For AlBAsN (P-6m2), the biaxial strain in the (0001) plane giving a mean nearest-neighbour distance of 1.8586 Å, with a tolerance of 0.0010 Å, was searched for. The calculations were carried out at the LDA level using Quantum ESPRESSO 7.5. Only the settings -0.5, 0, +0.5 and +1 % can be used for the runs.

At +0.5 %, a value of 1.8779 Å was obtained in the first run.
A value that is too high has been obtained up to this point. Since stretching a crystal usually moves its atoms apart, the setting −0.5 % is selected next, and the result is 1.8592 Å.
This lies within the tolerance, and the search is ended.